The question addressed here is which of 13 lead-doped crystals reaches a change in volume per atom of 1.700 %, allowing a deviation of 0.200 %. Candidates were calculated singly with r2SCAN+rVV10 in VASP 6.6.1.

Values of the distance to the site's neighbours from earlier calculations are available for all candidates and are shown in the table.

```json
[
  {"candidate": "GeSn", "crystal structure": "P3m1", "defect": "Pb-doped, cell of 24 atoms", "mean distance to neighbours (Å)": 2.822},
  {"candidate": "CsCuO", "crystal structure": "Cmcm", "defect": "Pb-doped, cell of 36 atoms", "mean distance to neighbours (Å)": 2.257},
  {"candidate": "GeBiSbS4", "crystal structure": "R3m", "defect": "Pb-doped, cell of 28 atoms", "mean distance to neighbours (Å)": 2.905},
  {"candidate": "GeSb4Te7", "crystal structure": "P-3m1", "defect": "Pb-doped, cell of 48 atoms", "mean distance to neighbours (Å)": 3.167},
  {"candidate": "Sn2Sb2Te4S", "crystal structure": "P-3m1", "defect": "Pb-doped, cell of 36 atoms", "mean distance to neighbours (Å)": 3.185},
  {"candidate": "Li5In4", "crystal structure": "P-3m1", "defect": "Pb-doped, cell of 36 atoms", "mean distance to neighbours (Å)": 3.172},
  {"candidate": "Li3Sb", "crystal structure": "P6_3/mmc", "defect": "Pb-doped, cell of 24 atoms", "mean distance to neighbours (Å)": 3.131},
  {"candidate": "HgSe", "crystal structure": "P3_221", "defect": "Pb-doped, cell of 24 atoms", "mean distance to neighbours (Å)": 2.976},
  {"candidate": "GeBi4Se7", "crystal structure": "P-3m1", "defect": "Pb-doped, cell of 36 atoms", "mean distance to neighbours (Å)": 3.022},
  {"candidate": "Ba2TaAlO6", "crystal structure": "P4/mmm", "defect": "Pb-doped, cell of 40 atoms", "mean distance to neighbours (Å)": 2.284},
  {"candidate": "GeBi4Te7", "crystal structure": "P-3m1", "defect": "Pb-doped, cell of 36 atoms", "mean distance to neighbours (Å)": 3.215},
  {"candidate": "AlGaPN", "crystal structure": "P3m1", "defect": "Pb-doped, cell of 32 atoms", "mean distance to neighbours (Å)": 2.425},
  {"candidate": "TiAs", "crystal structure": "P6_3/mmc", "defect": "Pb-doped, cell of 32 atoms", "mean distance to neighbours (Å)": 2.796}
]
```

In earlier results for lead-doped crystals, crystals with a larger distance to the site's neighbours have mostly shown a smaller change in volume per atom. This observation is used to choose among the candidates. The value obtained for Pb-doped GeBi4Se7, the starting candidate, is -0.892 %. The next candidate is Pb-doped TiAs, selected for its smaller distance to the site's neighbours of 2.796 Å, since the previous value was too low. Its result is 1.649 %. This is the crystal that was looked for, and the search concludes after two runs.